Finding the share of In replaced by Al that gives YSc2In2N5 (C2/m) a set longitudinal speed of sound

Search over share of In replaced by Al for YSc2In2N5 (C2/m): the longitudinal speed of sound should come to 7.833 km/s within 0.100 km/s. Calculations: SevenNet-0, SevenNet. Only the settings 25, 50, 75 and 100 % are open for runs.

At 75 % the calculation gives 8.088 km/s.

The value is above the target, and the direction is not yet known. Second run at 100 % gives 8.732 km/s.

That went the wrong way. Trying 50 % instead gives 7.519 km/s.

No available setting is within the tolerance. Between the neighbouring settings 50 % and 75 % the result passes 7.833 km/s, but neither value is near enough. 75 % is closer and gives 8.088 km/s. Drawing a straight line between the two results gives about 64 % as the crossing point.